At which shear strain between [0001] and [1-100] does the mean nearest-neighbour distance of ZnTe (P6_422) come to 2.640 Å, within 0.002 Å? This is determined with PBEsol in the unnamed code. Computations were restricted to 0, +2.25, +4.5 and +6.75 %.

The first run, at 0 %, gives 2.662 Å. The value from the first run, made at an extreme setting, exceeds the target. The search therefore moves to the settings on one side, starting with +2.25 %, which gives 2.651 Å. A straight line through the last two runs reaches the target at about +4.5 %. The nearest available setting, +4.5 %, gives 2.640 Å. This lies within tolerance, so the search stops after three runs.